Which of 11 crystals that contain magnesium has a minimum direct gap of 6.2 eV, within 0.1 eV? To find out, we calculate the minimum direct gap with LDA in SIESTA 5.4.2, one candidate at a time.

Before starting, it helps to look at the formation energy of the candidates, which earlier calculations have already provided.

```
candidate     structure  formation energy (eV/atom)
MgSnO3             P4mm                     -2.0325
MgZn5Te5S          P3m1                     -0.4059
MgZnW2O8             P2                     -2.7116
MgHg2PbTe4          R3m                     -0.2684
Li6MgCl8          Fm-3m                     -2.1657
Mg2Sn2SeS3           Cm                     -0.9994
Mg3Zn2S5         I4/mmm                     -1.2646
Mg2Cd4Te3Se3       P3m1                     -0.5579
Mg7ZnTe2Se6        Amm2                     -1.0470
Mg2Sc2Te2S3       P-3m1                     -1.3205
MgHgTeSe            R3m                     -0.6241
```

To choose among the candidates, we relied on a trend seen in earlier results for crystals that contain magnesium: a higher formation energy mostly goes with a smaller minimum direct gap.

First we calculate Mg3Zn2S5, which gives 1.3 eV. Since we are below the target, we look for a lower formation energy. For Li6MgCl8 it is -2.1657 eV/atom, and the result is 6.2 eV. So this is the crystal that was sought, and the search ends at this point.